Target for NbC (zinc blende): a volume per atom of 14.111 Å³, within 0.005 Å³. I change the strain along [111] under uniaxial stress and calculate each setting with PBE in GPAW 26.7.0. For this, I am restricted to runs at -0.75, 0, +0.75 and +1.5 %.

Run 1 at 0 %: 14.080 Å³.

Result is too low. From physics, stretching a crystal usually gives it more volume. Next I ran +0.75 %, and it gave 14.114 Å³. Close enough to 14.111 Å³. Search done.